Which share of O replaced by N puts the lattice parameter a of V2O5 (C2/c) at 11.8727 Å, allowing 0.0030 Å either way? Runs with HSE06 in the unnamed plane-wave code provide the answer. The calculations could be run only at 0, 3.33, 5 and 10 %.

A first run at 3.33 % returns 11.8450 Å.

So far the value is too low. To learn which way to move, we also run at 10 %. That gives 11.8740 Å.

That is within the tolerance, so the search ends here.